## Finding a target elastic constant C11 among crystals that contain nitrogen

Among 10 crystals that contain nitrogen, we look for one with an elastic constant C11 of 240 GPa, within 6 GPa. We calculate candidates one by one with SevenNet-l3i5+D3(BJ) in SevenNet 0.13.0.

From earlier calculations, each candidate has the following volume per atom:

```
candidate    structure  volume per atom (Å³)
InN        zinc blende                  15.9
Ga3In2N5           R3m                  13.2
YSc2In2N5          R3m                  12.5
Al2GaInN4        P-42m                  11.8
Si3N4            Fd-3m                   8.3
Y2ScAlN4         P-42m                  15.0
GdY2N3           P-3m1                  14.7
YAlN2             P3m1                  14.2
ScBe2N2Cl        P-6m2                  10.1
Sn3N4            Fd-3m                  13.4
```

For crystals that contain nitrogen, earlier results link a larger volume per atom to a lower elastic constant C11 in most cases. We let this steer the search.

1. The first candidate is InN. It gives 161 GPa.
2. We need a higher value, so we choose YAlN2, with a smaller volume per atom of 14.2 Å³. Its result is 203 GPa.
3. Joining the last two results with a straight line, we expect the target near a volume per atom of 12.7 Å³. The nearest candidate left is YSc2In2N5, with 12.5 Å³. It yields 328 GPa.
4. A straight line through the last two results puts the target at a volume per atom of about 13.7 Å³. Of the candidates left, Sn3N4 comes nearest (13.4 Å³), and it gives 240 GPa.

That value matches the target, 240 GPa, and the search ends after four runs.